## Search for the strain along [001] under uniaxial stress that yields a target volume per atom in MgZn3O4 (Cm)

The strain along [001] under uniaxial stress at which the volume per atom of MgZn3O4 (Cm) reaches 12.465 Å³, within 0.005 Å³, is determined from SevenNet-0 calculations performed with SevenNet. No settings other than 0, +1, +2 and +3 % were available for the calculations.

A value of 12.364 Å³ results from the initial calculation at 0 %.

The current value was too low. Given that stretching a crystal usually gives it more volume, a run at +2 % was carried out, and 12.433 Å³ was found.

From a straight line through the two most recent results, the target is expected at about +2.9 %. At +3 %, the nearest available setting, 12.466 Å³ is obtained.

This result is within the tolerance, so the search was concluded.

The runs are summarized below in chronological order.

```
strain (%)	volume per atom (Å³)
0	12.364
2	12.433
3	12.466
```